**Screening of crystals of space group R3 for band gap**

The search seeks, among 13 crystals of space group R3, one with a band gap of 3.73 eV to within 0.10 eV, calculating each candidate in turn with SCAN in VASP 6.6.1. All structures are those obtained by prior relaxation with PBE. The mean atomic mass of each candidate is already known:

```
candidate	mean atomic mass (u)
Co8Si3Ge5	57
KLi2Ta2Nb2AgO12	45
NaLiTa2O6	49
Co3PtSi3Ge	66
AlFe2BiO6	44
KLiTa2O6	50
CoIrW3Mo3	136
Co3NiSi4	43
LaSc2AlO6	35
AlGa3O6	33
CrAl3O6	23
Li2ZrMoO6	30
TiFe2BiO6	46
```

In earlier results for crystals of space group R3, those with a higher mean atomic mass mostly showed a smaller band gap. Candidates are chosen with this in mind.

The first calculation, of Li2ZrMoO6, yields 2.93 eV. Too low, so the search turns to a lower mean atomic mass, choosing CrAl3O6 (23 u), which gives 3.74 eV. This crystal is therefore the one sought, and the search ends.